This part looks for a crystal among 11 crystals that contain scandium whose volume per atom is 11.06 Å³, with a tolerance of 0.20 Å³. Candidates are calculated one after the other with PBEsol, using VASP 6.6.1.

The table below lists the known mean atomic mass for each of the candidates.

| candidate | mean atomic mass (u) |
|---|---|
| Sc2GeTe2Se2 (Imm2) | 82.24 |
| ScPb2BiO6 (Fm-3m) | 76.43 |
| YSc3Si6N8O6 (Cm) | 25.01 |
| SrSc2PbO6 (P4/mmm) | 48.07 |
| Sc2RuN2O2 (P-6m2) | 35.86 |
| ScGa3O6 (R32) | 35.01 |
| ScAlO3 (Imma) | 23.99 |
| Sc4AlInN6 (C2/m) | 33.81 |
| Sc2AlN3 (R3) | 26.49 |
| ScPt2W (Amm2) | 154.74 |
| Y2ScGaN4 (P4mm) | 43.56 |

Among crystals that contain scandium, a higher mean atomic mass has mostly been found together with a larger volume per atom in earlier results, so this helped decide which candidate to try next.

1. Starting with Y2ScGaN4, the volume per atom comes out as 12.59 Å³.
2. This is too high, so the next candidate has a lower mean atomic mass: Sc2AlN3, with 26.49 u. It gives 12.20 Å³.
3. Since the result is above the target, a crystal with a lower mean atomic mass is chosen next. This is ScAlO3, whose mean atomic mass is 23.99 u, and it gives 9.48 Å³.
4. The value is too low. The next choice is therefore YSc3Si6N8O6, which has a higher mean atomic mass of 25.01 u, and its result is 11.09 Å³.

This matches the target of 11.06 Å³ within the tolerance, so the search among the crystals ends here.